# Selection from crystals that contain tantalum by density

Calculations with MACE-MPA-0 in MACE 0.3.16 are performed on one candidate at a time to find which of 12 crystals that contain tantalum has a density of 8.962 g/cm³, within 0.300 g/cm³.

The mean atomic mass is already known for each candidate and is listed in the following table.

```
candidate     structure  mean atomic mass (u)
TiTaAl3Co          Amm2                 61.45
Ta2AgAu            Pmmm                166.69
TaNb3             Pm-3n                114.92
TaCo3        Cu3Au type                 89.44
KNaTaNbO6          Pmmm                 43.19
Ta4Nb2C3             Cm                105.07
Zr3Ta3Al2C4        P3m1                 76.54
TiTa2WSi4          Pmm2                 88.24
Ta5NbN6           P-62m                 90.14
TaAl3O7          C222_1                 33.99
TaAlCu             Cmmm                 90.49
Zr2Ta3C5           C2/m                 78.54
```

In earlier results for crystals that contain tantalum, crystals with a higher mean atomic mass were mostly found to have a higher density, and this was taken into account in choosing the next candidate.

For TaCo3, the first crystal calculated, the density comes out as 12.179 g/cm³.

This result is too high, so a crystal with a lower mean atomic mass is taken next: TiTaAl3Co, with a mean atomic mass of 61.45 u. It gives 6.779 g/cm³.

The last two results, joined by a straight line, indicate a mean atomic mass of approximately 72.77 u. The candidate closest to this, Zr3Ta3Al2C4 (76.54 u), gives 8.815 g/cm³.

The target of 8.962 g/cm³ is reached within the tolerance, and the search was completed after three runs with this crystal.